Target ionisation energy for CuAsS (Pnma): search over the thickness of a film with (100) faces

For CuAsS (Pnma), the thickness of a film with (100) faces is to be found at which the ionisation energy comes to 4.315 eV, with a tolerance of 0.006 eV. The runs are done with r2SCAN in VASP 6.6.1. All structures had been relaxed beforehand, with LDA. No settings other than 5.6, 11.2, 16.8 and 22.3 Å are accessible for the runs.

The search is started at 11.2 Å, where 4.360 eV results. The value is too high. Since the direction is not yet known, 5.6 Å is tried next, and 4.586 eV is obtained. Going this way led away from the target, so 16.8 Å is calculated instead, with 4.312 eV as the result. Since the tolerance is satisfied, the search stops at this point, after three runs.